Finding the biaxial strain in the (001) plane that gives ZnH8Br2N4 (C2/m) a chosen volume per atom

Runs with PET-MAD-S 1.6 in UPET are used to find the biaxial strain in the (001) plane that brings the volume per atom of ZnH8Br2N4 (C2/m) to 10.731 Å³, within 0.030 Å³. The choice is limited to -1, 0, +1 and +2 %, since runs are possible only there.

Starting at 0 %, the value is 10.467 Å³. +1 % comes next and gives 10.632 Å³. It was chosen because the value so far is too low and stretching a crystal usually gives it more volume. A linear estimate from the last two runs puts the target near +1.6 %. The closest available setting is +2 %, which gives 10.787 Å³. The target of 10.731 Å³ falls between the results for the adjacent settings +1 % and +2 %, and neither is within the tolerance. Interpolation gives about +1.6 %. Of the settings available, +2 % is closest, with 10.787 Å³.

All runs described above are collected here in order.

```
strain (%)  volume per atom (Å³)
0                         10.467
1                         10.632
2                         10.787
```